The question is which biaxial strain in the (0001) plane gives InSe (P-6m2) a mean nearest-neighbour distance of 2.654 Å, allowing a deviation of 0.001 Å. I answer it with VASP 6.6.1, at the PBE+D3(BJ) level. For this question I am restricted to runs at -2.4, -1.6, -0.8 and 0 %.

At 0 % the result is 2.662 Å. The value so far is too high. Since stretching a crystal usually moves its atoms apart, I move to -1.6 %, which gives 2.647 Å. Drawing a straight line through the two latest results, I expect the target at roughly -0.85 %. The nearest setting I can use is -0.8 %. It gives 2.655 Å. This meets the target of 2.654 Å within the tolerance, so no further run is needed.